For Sc2AlN3 (P-3m1), we search for the biaxial strain in the (10-10) plane that gives an isotopically pure lattice thermal conductivity at 300 K of 19 W/(m K) within 1 W/(m K), calculating each setting with PBEsol in VASP. Keep in mind that calculations are available only at 0, +1, +2 and +3 %, so the answer has to be one of these settings.

The first run, at 0 %, gives 23 W/(m K). Result of the first run, at an extreme setting: too high. Settings on one side are therefore excluded, and +2 % is run next. It gives 15 W/(m K). A straight line through the last two runs reaches the target at about +1.0 %. The nearest available setting is +1 %, which gives 19 W/(m K). This meets the target of 19 W/(m K) within the tolerance, so no further runs are needed.